Question: at which biaxial strain in the (010) plane does Mg5ZnO6 (C2/m) reach a volume per atom of 9.900 Å³, to within 0.020 Å³? The answer comes from PBE calculations run in VASP. Keep in mind that results exist only at -1.5, -0.75, 0, +0.75 and +1.5 %.

We start at +0.75 %, which gives 9.793 Å³. The value so far is too low. Since stretching a crystal usually gives it more volume, the next setting to try is +1.5 %, which gives 9.907 Å³. That result is within the tolerance, which ends the search.